Selecting one of the films that contain iodine by its electron affinity

Calculations with PBE in VASP were made one candidate at a time to find which of 11 films that contain iodine had an electron affinity of 2.23 eV, with a tolerance of 0.10 eV.

The band gap of each candidate was known from earlier calculations and is listed in the following table.

| candidate | crystal structure | film | band gap (eV) |
|---|---|---|---|
| NaAlAsI(110) | Fmmm | 11.7 Å | 0.645 |
| Li3Sc2AlAs3I3(10-10) | P31m | 6.0 Å | 0.729 |
| Li4IN(11-20) | R-3m | 7.7 Å | 1.695 |
| CdHgAsI(11-20) | R3m | 4.6 Å | 1.969 |
| Cs2SnI4Br2(101) | I4/mmm | 20.5 Å | 0.573 |
| CsTlICl(110) | P4mm | 10.5 Å | 2.921 |
| Cs2PtI2Br4(110) | – | 8 Å, I at the surface | 1.016 |
| BiSI(010) | Pnma | 6.2 Å | 1.596 |
| AgBiAsI(11-20) | P3m1 | 4.3 Å | 1.189 |
| LiPbIO(010) | C2/m | 8.1 Å | 2.715 |
| BaI2(001) | Pnma | 16.3 Å | 3.650 |

In choosing among the candidates, use was made of earlier results for films that contain iodine: those with a larger band gap had mostly shown a smaller electron affinity.

A first calculation, for BiSI(010), gave an electron affinity of 4.00 eV. The value lay above the target. The next candidate therefore had a larger band gap: BaI2(001), with 3.650 eV, which gave 2.30 eV. The crystal examined last was accordingly the one being looked for.